For SrTiO3 (cubic perovskite), the biaxial strain in the (001) plane is varied until the calculated electronic permittivity equals 6.380 within 0.005. All runs use PBE in VASP. Calculations are available only at the following settings: -1.6, -0.8, 0, +0.8 and +1.6 %.

A first calculation at 0 % yields 6.355.

Since the result falls short of the target and the direction is not yet known, a further run is made at −1.6 %, giving 6.308.

A straight line through the last two runs reaches the target at about +0.85 %. The nearest available setting is +0.8 %, which gives 6.380.

This meets the tolerance, and the search is complete after three runs.